We want to find the pressure at which Ni2Ge (P6_3/mmc) has a lattice parameter a of 3.9849 Å, give or take 0.0020 Å. The runs use MACE-MPA-0 in MACE. You can choose from 0, 1.5, 3, 4.5 and 6 GPa. Other settings cannot be run.

To begin, we calculate at 0 GPa. The result is 4.0147 Å.

We know that pressure usually shortens the lattice parameters. With the current value too high, the workflow steps to 1.5 GPa and obtains 4.0048 Å.

A straight line through the last two runs reaches the target at about 4.5 GPa. The nearest available setting is 4.5 GPa, which gives 3.9863 Å.

At 4.5 GPa we reach 3.9863 Å, so the target is met. In all, three runs were needed.

The runs described above are collected below in the order they were made.

```json
[
  {"pressure (GPa)": 0, "a (Å)": 4.0147},
  {"pressure (GPa)": 1.5, "a (Å)": 4.0048},
  {"pressure (GPa)": 4.5, "a (Å)": 3.9863}
]
```